Reaching a target density in W3MoSe8 (Imm2) through the biaxial strain in the (010) plane

Runs with PBE+D3(BJ) in VASP 6.6.1 were used to locate the biaxial strain in the (010) plane at which the density of W3MoSe8 (Imm2) equals 8.788 g/cm³ to within 0.030 g/cm³. We can run the calculations at -2, -1, 0, +1 and +2 % and at no other setting.

At 0 %, the first calculation gives 8.924 g/cm³.

So far the value is too high. The next setting follows from the fact that stretching a crystal usually lowers its density, which points to +2 %. Its result is 8.643 g/cm³.

From the last two runs, a linear estimate lands at about +1.0 %. At +1 %, the closest setting available, the result is 8.782 g/cm³.

That result is within the tolerance of the target, which ends the search.

The table below lists every run from the steps above in chronological order.

```
strain (%)	density (g/cm³)
0	8.924
2	8.643
1	8.782
```